Among 12 crystals that contain tantalum, one with a density of states near the Fermi level of 0.331 states/eV per atom ± 0.020 states/eV per atom is sought. Each candidate is calculated in turn, using r2SCAN in GPAW 26.7.0. The mean atomic mass of each candidate is already known:

| candidate | structure | mean atomic mass (u) |
|---|---|---|
| Ta2Mo3 | C2/m | 129.9 |
| Ta2NbW3 | Cmmm | 167.7 |
| TaCrN2 | Imm2 | 65.2 |
| HfTaWC | P-6m2 | 138.8 |
| Ta3VC4 | Pmmm | 80.2 |
| HfTaNb2N4 | P2/m | 75.2 |
| TaNb3Mo2C3 | P3m1 | 76.4 |
| ZrTaNbN3 | Imm2 | 67.9 |
| TaSi2 | Fddd | 79.0 |
| TaRe2WP4 | Amm2 | 107.6 |
| Ta2S5 | I4/mmm | 74.6 |
| ZrTaCN | P4/mmm | 74.5 |

Earlier results for crystals that contain tantalum show that those with a higher mean atomic mass mostly have a higher density of states near the Fermi level. This guides the choice of candidates.

The search begins with Ta2Mo3, which gives 0.534 states/eV per atom. Too high. Next is Ta3VC4, with the lower mean atomic mass of 80.2 u, giving 0.381 states/eV per atom. Above target. ZrTaNbN3, whose mean atomic mass is lower at 67.9 u, gives 0.327 states/eV per atom. This crystal satisfies the search for 0.331 states/eV per atom. Total: three runs.